## LiZnAs (half-Heusler): setting the Young's modulus by changing the share of Zn replaced by Cd

The target is a Young's modulus of 86 GPa for LiZnAs (half-Heusler), with a tolerance of 1 GPa. The share of Zn replaced by Cd is varied, and each setting is calculated with PET-OMAD-S in UPET. Only the values 0, 25, 50, 75 and 100 % can be sampled in the calculations.

The search begins at 75 %, which gives 81 GPa.

The value is too low. With one run, the direction is not yet known. A second run at 25 % gives 93 GPa.

A straight line through the last two runs reaches the target at about 54 %. The nearest available setting is 50 %, which gives 87 GPa.

This is within the tolerance of the target. The search ends here.